The question is at which pressure the volume per atom of LiZrPt2 (Heusler) reaches 15.39 Å³, within 0.03 Å³. We answer it with PBEsol calculations in VASP. The runs can only be carried out at the following settings: 0, 2, 4 and 6 GPa.

We begin with 0 GPa, which yields 15.95 Å³.

Known from physics: pressure lowers the volume per atom. With the current value too high, the search moves to 4 GPa and obtains 15.57 Å³.

From a linear estimate through the two most recent runs, the target should lie at about 5.9 GPa. The next run is at 6 GPa, the nearest available setting, and gives 15.39 Å³.

This lies within the tolerance around the target of 15.39 Å³, so the search ends after three runs.